### Finding the pressure at which MoP (P-6m2) reaches a target density

Finding the pressure at which the density of MoP (P-6m2) is 7.43 g/cm³, within 0.01 g/cm³, took several PBEsol calculations in the unnamed code, which I describe below. Runs are possible only at -2, -1, 0, 1.8, 4.2, 9, 18, 30, 45 and 60 GPa, so that is the set of settings to choose from.

The first run, at 0 GPa, gave 7.46 g/cm³. Since the value was too high and pressure raises the density, the sensible next step was −2 GPa. It gave 7.39 g/cm³. From a linear estimate based on the last two runs, the target should lie near −0.9 GPa, so I went to the nearest available setting, −1 GPa, and got 7.43 g/cm³. Since this lies within the tolerance, the search was complete after three runs.